For Ge2P2Te (single layer), the biaxial strain in its plane giving a film height of 7.75 Å, within 0.01 Å, was sought. The runs used PBEsol in GPAW. Runs were available for -2.4, -1.2, 0, +1.2 and +2.4 %, and only for these.

Starting at +1.2 %, the calculation returned 7.63 Å. A second run was made at -1.2 %, because the value was too low and one run did not show the direction. This run gave 7.71 Å.

The straight line through the last two points crossed the target at about -2.4 %. At -2.4 %, the nearest setting, the result was 7.75 Å. With this the target of 7.75 Å was met within the tolerance, and the search stopped.